### Films that contain indium: selection by ionisation energy

Calculations with HSE06 in VASP, made for one candidate at a time, are used to identify which of 11 films that contain indium has an ionisation energy of 4.921 eV, within 0.050 eV. The crystal structures were relaxed beforehand with r2SCAN. The following table lists the band gap of each candidate, known from earlier calculations.

```
candidate,crystal structure,film,band gap (eV)
ZnIn4P4S(11-20),R3m,6.2 Å,1.34
In5Sb2As3(100),I-4m2,8.9 Å,1.22
InSb(10-10),wurtzite,4.0 Å,1.81
GaInAs2(11-20),P3m1,4.1 Å,2.43
In5Sb3As2(11-20),R3m,9.0 Å,1.32
Sc3AlInN5(010),Imm2,9.0 Å,2.09
CuInS2(110),I-42d,7.8 Å,1.75
In2SbAs(11-20),P3m1,8.9 Å,1.52
GaIn4Sb3As2(010),Cm,6.7 Å,0.84
In3SbP2(010),Imm2,6.4 Å,0.68
ScInN2(110),P4/mmm,4.6 Å,0.68
```

Guided by earlier results for films that contain indium, in which a larger band gap mostly came with a higher ionisation energy, the search picks its candidates accordingly.

Calculation begins with GaInAs2(11-20), which gives 5.846 eV. This is too high, so a crystal with a smaller band gap comes next: ZnIn4P4S(11-20), whose band gap is 1.34 eV. It gives 5.671 eV. Too high a result leads to In3SbP2(010), a candidate with a smaller band gap (0.68 eV). The calculation gives 4.905 eV. This crystal is therefore the one sought, and the search ends.